# Tuning the mean nearest-neighbour distance of Mo2Se3S (single layer) by biaxial strain in its plane

For Mo2Se3S (single layer), we look for the biaxial strain in its plane that brings the mean nearest-neighbour distance to 2.457 Å, allowing a tolerance of 0.001 Å. Each run is a calculation with r2SCAN in VASP. It is worth stating the constraint explicitly: the only settings available for runs are -1.6, -0.8, 0, +0.8 and +1.6 %.

The first calculation is done at 0 %. It gives 2.468 Å.

The value so far is too high. Since stretching a crystal usually moves its atoms apart, the next setting should lie on the side this indicates, and so we take −1.6 %, which gives 2.457 Å. With this the target of 2.457 Å is reached within the tolerance, and the search ends after two runs.